The aim is to identify, among 14 crystals of four elements, a crystal whose formation energy is -1.74 eV/atom to within 0.07 eV/atom. Candidates are calculated one after another with TM using VASP 6.6.1.

For reference, the volumes per atom of the candidates, taken from earlier calculations, are as follows.

| candidate | volume per atom (Å³) |
|---|---|
| TaNbIn2O8 (P2) | 12.19 |
| SiGe2SnO8 (Immm) | 9.80 |
| ZrHf3CN3 (Amm2) | 11.81 |
| SrMnSeO6 (P312) | 12.62 |
| SrBiAsS6 (P312) | 25.39 |
| TiZnGaIr (F-43m) | 14.25 |
| MgZrInIr (F-43m) | 17.72 |
| Ta2WMoN4 (Pmm2) | 10.47 |
| GaSiCN (P3m1) | 10.74 |
| Al2GaAs2P (Imm2) | 21.73 |
| Ga3AuAs2Se2 (P-4m2) | 23.42 |
| Ta2NbVN4 (Pmm2) | 10.30 |
| Mg2GaAgTe4 (I-42m) | 31.48 |
| AlIrWMo (Pmmm) | 14.76 |

In earlier results for crystals of four elements, the formation energy was mostly higher when the volume per atom was larger. This tendency is used to select among the candidates.

The first candidate is SrBiAsS6, with a formation energy of -0.39 eV/atom. The value is above the target. Next comes a crystal with a smaller volume per atom: SrMnSeO6, at 12.62 Å³. Its result is -1.76 eV/atom. The result is close enough to -1.74 eV/atom, so this is the crystal that was looked for. The search took two runs.